Target: an ionisation energy of 3.5 eV, give or take 0.1 eV. Candidates: 14 films that contain lanthanum. Method: r2SCAN in the unnamed plane-wave code, one crystal per run.

For every candidate, the mean nearest-neighbour distance is available from earlier calculations. They are listed below.

| candidate | crystal structure | film | mean nearest-neighbour distance (Å) |
|---|---|---|---|
| La5As4P(010) | Immm | 6.1 Å | 2.9593 |
| LaBiTeO2(100) | I4mm | 4.0 Å | 2.3461 |
| KLaHf2O6(100) | I-42m | 5.7 Å | 2.0973 |
| LaBiO4(001) | – | 10 Å, O at the surface | 2.1290 |
| LaSbO4(010) | Pbcn | 6.5 Å | 2.0105 |
| LaSi(010) | Pnma | 4.0 Å | 2.6865 |
| LaOF(0001) | R-3m | 13.4 Å | 2.4548 |
| La3LuO6(010) | Cm | 7.7 Å | 2.2368 |
| LaNbO4(110) | C2/c | 9.8 Å | 1.9507 |
| LaInCu2O4(010) | C2/m | 5.5 Å | 1.9012 |
| La3ScGe3(11-20) | P-6m2 | 9.4 Å | 2.8459 |
| LaAs2(001) | P2_1/c | 5.1 Å | 2.6595 |
| La5Bi5S2O18(001) | – | 10 Å, S at the surface | 2.1623 |
| La2O3(11-20) | P-3m1 | 3.9 Å | 2.2421 |

For films that contain lanthanum, earlier results point one way: a larger mean nearest-neighbour distance mostly comes with a lower ionisation energy. The choice of candidate follows this.

1. The first crystal calculated is La3ScGe3(11-20). Result: 3.0 eV.
2. Too low, so we go to a smaller mean nearest-neighbour distance: LaSi(010) (2.6865 Å), which gives 2.6 eV.
3. That is further off, although the mean nearest-neighbour distance of LaSi(010) pointed the other way. So the mean nearest-neighbour distance is only a guide. The search continues. Since that is too low, we pick a crystal with a smaller mean nearest-neighbour distance, namely LaOF(0001) at 2.4548 Å. It gives 5.8 eV.
4. Join the last two results with a straight line and the target falls at a mean nearest-neighbour distance near 2.6213 Å. We take LaAs2(001), with 2.6595 Å, and get 3.4 eV.

So this is the crystal we were looking for.